Here is how I searched 14 crystals of four elements for an effective electron mass of 0.22 mₑ, within 0.02 mₑ. The runs used PBE in CP2K, one candidate at a time.

Here is the band gap of each candidate from earlier calculations.

```
candidate    structure  band gap (eV)
La2YScO6            Pm           3.46
ZrSi2GeO8         Imm2           2.18
MgAg2SiS4       Pmn2_1           1.47
Al4In3As3P4        R3m           0.74
ZrHf2Pb3O9       P-3m1           2.27
ZrHfSi2S8        I-4m2           1.43
YGa2BN4             Pm           0.94
Sr3Hf2SnO9        Cmmm           3.46
ZrHfTi2Se8          Pm           0.34
ScZnInO4           R3m           1.68
CaMgC2O6           R-3           4.96
Cs2SnPbI6       Pmn2_1           2.20
YSc2InN4          P4mm           0.44
RbLaHf2S6       P4/mmm           0.42
```

The choice follows a trend seen for crystals of four elements: where the band gap is larger, the effective electron mass is mostly larger too.

ZrHfSi2S8 came first, with a result of 0.36 mₑ. The result was above the target. So I went to a smaller band gap and chose YGa2BN4 (0.94 eV). That gave 0.23 mₑ. That matches 0.22 mₑ within the tolerance. This is the one. It took two runs.